Our search covers 8 crystals of space group P4/mmm. The target is a density of 3.43 g/cm³ with a tolerance of 0.20 g/cm³. Each step is one calculation with PBEsol in the unnamed plane-wave code. The mean atomic mass of every candidate is known beforehand and is shown below.

| candidate | mean atomic mass (u) |
|---|---|
| AlFe3B | 41.1 |
| Ba | 137.3 |
| La2In8Rh | 118.1 |
| ZnSnN2 | 53.0 |
| CaBe | 24.5 |
| KCrF3 | 29.6 |
| Al3Cu | 36.1 |
| HgPd | 153.5 |

For crystals of space group P4/mmm, earlier results suggest a pattern. Where the mean atomic mass is higher, the density is mostly higher as well. We let this guide the search.

We begin with HgPd. Its density comes out as 15.04 g/cm³. The value is above the target. We therefore choose CaBe, which has a lower mean atomic mass of 24.5 u, and obtain 1.93 g/cm³. From the last two points, a straight line gives a mean atomic mass of about 39.3 u for the target. We pick AlFe3B, whose mean atomic mass of 41.1 u is nearest, and obtain 6.36 g/cm³. Following the straight line through the last two results leads to a mean atomic mass near 30.1 u. The best match left is KCrF3, at 29.6 u. Its value is 3.35 g/cm³. This is within the tolerance of the target, so this crystal is the one we were looking for.